I ask which of 13 crystals of space group P4/mmm has a density of 5.8 g/cm³, within 0.2 g/cm³, and calculate the density for one candidate at a time with PET-OMat-S in UPET.

I list the candidates with their mean atomic mass, which is known in advance.

| candidate | mean atomic mass (u) |
|---|---|
| Ti2Al12WMo | 44 |
| Pb4Se3S | 137 |
| K2NbVO6 | 32 |
| Hf2AlCu | 112 |
| TaAlSn2O6 | 54 |
| In4NiAg | 104 |
| TiNbRu2 | 86 |
| Ba2ScNbO6 | 51 |
| ZrTaC2 | 74 |
| TiNi2W | 87 |
| InFe2Co | 71 |
| Al5Co4Ru | 47 |
| Mg2CdPI3 | 82 |

Earlier results for crystals of space group P4/mmm show that those with a higher mean atomic mass mostly have a higher density, and I use this to guide the choice.

The first candidate is Hf2AlCu, and its density comes out as 10.5 g/cm³. The value exceeds the target. Next comes Ba2ScNbO6, with a lower mean atomic mass of 51 u, and it gives 5.8 g/cm³. This crystal meets the target of 5.8 g/cm³, so the search ends here.